The task is to find the thickness of a film with (100) faces that brings the surface energy of VO2 (rutile) to 0.450 J/m², within 0.002 J/m², with PBE calculations in Quantum ESPRESSO. Calculations are available only at 4.6, 6.9, 9.2 and 11.5 Å.

At 11.5 Å, the first run yields 0.445 J/m². The value from the first run, made at an extreme setting, lies below the target. With the search thus confined to one side, 6.9 Å follows and gives 0.529 J/m². Since the target falls between the results at 6.9 Å and 11.5 Å, the next run is at 9.2 Å, which gives 0.449 J/m². This is close enough to the target, and three runs suffice.